**Screening crystals that contain oxygen by density**

A density of 2.348 g/cm³ is wanted, within 0.200 g/cm³. The candidates are 10 crystals that contain oxygen. Each is calculated in turn, with MACE-MPA-0 in MACE 0.3.16. Known values of mean atomic mass are given for all candidates in the following table.

```
candidate,structure,mean atomic mass (u)
ZnCoO2,R-3m,39.08
PbTiO3,I4/mcm,60.61
Be3PbO4,P-62c,37.28
ZrHfTi2O8,P-1,41.12
TiGe3O8,P3m1,32.81
Sc2ZnSnO6,P-6m2,37.00
MnAl2O4,spinel,24.70
InPbO3,cubic perovskite,74.00
Mg2Zn9SnO12,P31m,39.49
La3LuO6,Pm,68.77
```

Earlier results are available for crystals that contain oxygen. They show that those with a higher mean atomic mass mostly have a higher density, and the candidates are chosen accordingly.

First, Mg2Zn9SnO12 is calculated. The result is 5.094 g/cm³. This is too high. So a crystal with a lower mean atomic mass is taken next: TiGe3O8, with 32.81 u. It gives 2.451 g/cm³. With this crystal, the search is complete after two runs.